Dependence of the density of Ti (hcp) on biaxial strain in the (0001) plane

The aim is to find the biaxial strain in the (0001) plane at which the density of Ti (hcp) reaches 4.713 g/cm³, within 0.006 g/cm³. This is determined with PBEsol calculations in GPAW. Runs are available at -1, -0.5, 0, +0.5 and +1 % and at no intermediate or further settings.

Starting at 0 %, the calculated value is 4.768 g/cm³. The result so far is too high. Since stretching a crystal usually lowers its density, the next run used +1 %, which gave 4.713 g/cm³. This meets the target within the tolerance. The search stops here, with two runs made in total.